The task is to find, among 15 crystals that contain bismuth, a crystal with a formation energy of -0.6105 eV/atom, to within 0.0900 eV/atom. Each candidate is calculated separately with r2SCAN in the unnamed plane-wave code. Earlier calculations provide a useful starting point. The table lists the mean nearest-neighbour distance of every candidate.

| candidate | structure | mean nearest-neighbour distance (Å) |
|---|---|---|
| Ba2PbBiO6 | C2/m | 2.2854 |
| AlGa3Bi3P | Pmm2 | 2.6243 |
| TaPb2BiO6 | P4/mmm | 2.2259 |
| RuBiO3 | cubic perovskite | 2.1397 |
| Li9Bi2Sb | Immm | 2.8568 |
| AlGaBiAs | P3m1 | 2.5576 |
| NbBiSe4 | Cmmm | 2.6216 |
| AgBiF4 | Cmmm | 2.2851 |
| ZrPbBi2O6 | Pmm2 | 2.1422 |
| La2Al3BiO9 | P-3m1 | 2.0418 |
| TlBi | zinc blende | 2.9893 |
| Gd4BiSbC4 | P4/mmm | 2.6062 |
| BiPO4 | Cmmm | 1.8091 |
| BiPO4 | Cmcm | 1.6808 |
| LaBiTeO2 | I4mm | 2.5726 |

Among crystals that contain bismuth, a larger mean nearest-neighbour distance has mostly gone with a higher formation energy in earlier results. This helps us decide which candidate to try.

The first candidate is La2Al3BiO9, which gives -3.1445 eV/atom. The result falls short of the target. So we look for a larger mean nearest-neighbour distance and take TlBi, with 2.9893 Å. Its result is 0.1638 eV/atom. From the last two points, a straight line gives a mean nearest-neighbour distance of about 2.7675 Å for the target. We pick Li9Bi2Sb, whose mean nearest-neighbour distance of 2.8568 Å is nearest, and obtain -0.6598 eV/atom. This crystal meets the target of -0.6105 eV/atom. The search took three runs.